**A screen of sheets that contain selenium by minimum direct gap**

This part of the data set asks which of 14 sheets that contain selenium has a minimum direct gap of 0.836 eV, within 0.040 eV. The minimum direct gap is calculated for one candidate at a time with rev-vdW-DF2 in VASP.

Listed below is the mean nearest-neighbour distance for each candidate, known from calculations carried out earlier.

| candidate | form | mean nearest-neighbour distance (Å) |
|---|---|---|
| Sc2TeSe2 | 2 layers | 2.7389 |
| ZrSe3 | single layer | 2.5675 |
| Ge2Sn2Se3S | 2 layers | 2.6005 |
| GaIn3Se3S | single layer | 2.5586 |
| Hf2Se3S | single layer | 2.6051 |
| Ge4TeSe3 | single layer | 2.5770 |
| GaInTeSe | single layer | 2.6054 |
| PtTeSe | single layer | 2.6036 |
| Pd2TeSe3 | single layer | 2.4730 |
| Ge2Bi2Se5 | single layer | 2.8436 |
| Sb6Te7Se2 | 2 layers | 2.9413 |
| Ga2TeSe | turned 180°, Te over a hollow | 2.5225 |
| W3MoSeS7 | single layer | 2.4215 |
| AgBiP2Se6 | 2 layers | 2.3500 |

Within sheets that contain selenium, previous results show an opposite trend between the two properties: as the mean nearest-neighbour distance increases, the minimum direct gap mostly decreases. The next candidate is chosen with this in mind.

The first candidate is ZrSe3, and its minimum direct gap comes out as 0.567 eV. To bring the result up, the search picks a crystal with a smaller mean nearest-neighbour distance: Pd2TeSe3 (2.4730 Å). It gives 1.384 eV. By a linear estimate from the last two results, the target corresponds to a mean nearest-neighbour distance near 2.5364 Å. The closest remaining candidate is Ga2TeSe (2.5225 Å), which yields 0.847 eV. It matches the target of 0.836 eV, so the search ends here.